Among 10 crystals with the antifluorite structure, I searched for the one whose isotopically pure lattice thermal conductivity at 300 K is 3.25 W/(m K), with a tolerance of 0.40 W/(m K). I calculated the isotopically pure lattice thermal conductivity at 300 K for each candidate in turn using PBEsol in GPAW 26.7.0.

For every candidate the mean atomic mass was known beforehand, as shown in the table.

<table>
<tr><th>candidate</th><th>mean atomic mass (u)</th></tr>
<tr><td>Li2Se</td><td>31.0</td></tr>
<tr><td>K2Se</td><td>52.4</td></tr>
<tr><td>K2S</td><td>36.8</td></tr>
<tr><td>Be2C</td><td>10.0</td></tr>
<tr><td>Na2O</td><td>20.7</td></tr>
<tr><td>Na2Se</td><td>41.7</td></tr>
<tr><td>Na2Te</td><td>57.9</td></tr>
<tr><td>Li2Te</td><td>47.2</td></tr>
<tr><td>Na2S</td><td>26.0</td></tr>
<tr><td>K2Pt</td><td>91.1</td></tr>
</table>

Among crystals with the antifluorite structure, a higher mean atomic mass mostly goes with a lower isotopically pure lattice thermal conductivity at 300 K, according to earlier results. This helped me decide which candidate to try.

I started with Li2Se, which gave 12.43 W/(m K). This was too high, so I chose a crystal with a higher mean atomic mass next: K2S, whose mean atomic mass is 36.8 u. It gave 3.89 W/(m K). A straight line through the last two results puts the target at a mean atomic mass of about 37.2 u. Of the candidates left, Na2Se (41.7 u) comes nearest, and it gave 4.31 W/(m K). With Na2Se, the search moved away from the target instead of closer, so the mean atomic mass is not all that counts. I still went on with the search. Because the result was too high, I looked for a higher mean atomic mass and chose Li2Te at 47.2 u. I got 9.49 W/(m K). The result for Li2Te moved away from the target, against the rule of thumb, so the mean atomic mass is clearly not all that matters. I continued the search anyway. To bring the result down, I went to K2Se, which has a higher mean atomic mass (52.4 u). Its result was 2.88 W/(m K). This crystal matches the target of 3.25 W/(m K) within the tolerance, which ended my search.